Calculations with VASP at the PBEsol level are employed to determine the pressure at which the change in volume per atom of InCuAgSn (Pm) equals -6.73 % within 0.20 %. In practice this question can only be addressed at 1.5, 3, 4.5 and 6 GPa, since these are the only settings at which runs are possible.

The search begins at 3 GPa, where the result is -3.73 %.

This value is too high, and since a single run cannot show which direction to take, a second run is made at 6 GPa, giving -6.72 %. This lies within the tolerance, and the search ended there.